Calculations with PBE in VASP are used to locate the strain along [001] under uniaxial stress at which the band gap of Ba2TiSnO6 (P4/mmm) reaches 2.014 eV to within 0.005 eV. Runs are limited to 0, +1, +2 and +3 %, and no intermediate settings are available.

The initial calculation at 0 % yields 2.082 eV. A value that is too high at the outermost setting leaves only one direction for the search. The next run therefore used +2 %, and the value obtained was 2.015 eV. The deviation from the target is now within the tolerance. In all, two runs were made.